### Finding the biaxial strain in the (100) plane that gives HfSn3O8 (Cmmm) a target minimum direct gap

At which biaxial strain in the (100) plane does HfSn3O8 (Cmmm) attain a minimum direct gap of 4.52 eV, within 0.02 eV? PBE0@PBE calculations in GPAW 26.7.0 address this. All structures had previously been relaxed at the PBEsol level. We considered exclusively the values -2.25, -1.5, -0.75 and 0 %.

Initially, at 0 %, the value is 4.40 eV. An initial calculation at the limit of the range gave a value below the target. Only settings in one direction are therefore left, and -1.5 % follows with 4.65 eV. The linear estimate from the last two runs is about -0.72 %. At -0.75 %, nearest to it, the result is 4.52 eV. Agreement with the target of 4.52 eV is within the tolerance, which concludes the search after three runs.

The complete sequence of calculations is summarized in the following table, in order of execution.

```
strain (%)  minimum direct gap (eV)
0                              4.40
-1.5                           4.65
-0.75                          4.52
```